Which strain along [111] under uniaxial stress brings the transverse strain of InAs (zinc blende) to 0.52 %, give or take 0.05 %? Runs with GFN1-xTB in tblite settle it. The available runs cover -1.5, -0.75, +0.75 and +1.5 % and nothing in between.

Starting from +1.5 %, the calculation gives -0.51 %. It is known that a crystal that is stretched in one direction usually shrinks across it. With the current value too low, the search moves to +0.75 % and obtains -0.26 %. Drawing a straight line through the last two points puts the target near -1.59 %. The closest setting we can use is -1.5 %, and it yields 0.51 %. This result falls inside the tolerance, and the search stops here.